The task is to find, among 13 films with (010) faces that contain tungsten, one whose work function is 4.541 eV, within 0.040 eV. Candidates are calculated one after another with PBE in the unnamed plane-wave code. The candidates and their mean nearest-neighbour distance, as found in earlier calculations, are these:

\begin{tabular}{lrrr}
\hline
candidate & crystal structure & film & mean nearest-neighbour distance (Å) \\
\hline
W2MoSi4Ge2(010) & Imm2 & 9.8 Å & 2.5840 \\
ZrVW2Si4(010) & – & 10 Å, V at the surface & 2.4844 \\
Ti3WCN(010) & Imm2 & 8.6 Å & 2.0545 \\
Hf2TiWC4(010) & C2/m & 4.8 Å & 2.1383 \\
W5Mo(010) & Cmmm & 6.8 Å & 2.6971 \\
Pd2W10Si15Ge3(010) & – & 12 Å, Pd at the surface & 2.5673 \\
W3Mo(010) & Cmmm & 4.5 Å & 2.5946 \\
TiAl4W(010) & Amm2 & 9.6 Å & 2.6921 \\
TaW(010) & Cmmm & 11.6 Å & 2.7580 \\
ZrWSi2(010) & Pmc2\_1 & 10.0 Å & 2.5225 \\
TiW2(010) & Cmmm & 20.2 Å & 2.6991 \\
WMo(010) & Cmmm & 13.5 Å & 2.6928 \\
W2MoN3(010) & Cm & 7.2 Å & 2.1167 \\
\hline
\end{tabular}

We choose candidates with one rule in mind: in earlier results for films with (010) faces that contain tungsten, those with a larger mean nearest-neighbour distance mostly had a larger work function.

Candidate one: TaW(010). Result: 4.775 eV.

That result is too high, so a crystal with a smaller mean nearest-neighbour distance comes next: W3Mo(010), whose mean nearest-neighbour distance is 2.5946 Å. It gives 4.535 eV.

The result is close enough to 4.541 eV, so we have found the crystal we were after.